I want to find which of 14 films with (001) faces has an electron affinity of 5.05 eV, within 0.20 eV. I calculate the electron affinity for one candidate at a time with PBE+D3(BJ) in CP2K. Geometries: relaxed earlier with PBEsol, then kept fixed for these calculations.

From earlier calculations I already have the band gap of each candidate:

| candidate | crystal structure | film | band gap (eV) |
|---|---|---|---|
| SiGeO4(001) | P2_1 | 14.1 Å | 2.9 |
| Ge3Sn(001) | C2/m | 7.2 Å, H-capped | 1.1 |
| Cd2P3I(001) | C2/c | 3.7 Å | 1.3 |
| SrH2(001) | – | 14 Å, H at the surface | 3.0 |
| Ge2SnO6(001) | C2/c | 10.6 Å | 1.1 |
| LiAgF4(001) | P2_1/c | 12.1 Å | 0.7 |
| Al2O3(001) | C2/m | 5.5 Å | 3.1 |
| Sr4H7Cl(001) | – | 14 Å, Cl at the surface | 3.3 |
| Sn(001) | diamond | 13.1 Å, H-capped | 0.5 |
| Sr4H7F(001) | – | 14 Å, F at the surface | 3.1 |
| LuGaO3(001) | C2/m | 17.9 Å | 1.7 |
| Mg3Zn2O5(001) | Immm | 22.5 Å | 1.4 |
| Sr4H7Br(001) | – | 14 Å, Br at the surface | 3.3 |
| GeSnO4(001) | P-42_1m | 6.1 Å | 1.4 |

From what I have seen before for films with (001) faces, the electron affinity tends to fall as the band gap rises. I pick candidates on that basis.

The first candidate is Al2O3(001), and its electron affinity comes out as 3.68 eV. Too low. I moved to SiGeO4(001), whose band gap is smaller (2.9 eV), and got 5.15 eV. Good enough: this crystal meets the target, and it took two runs.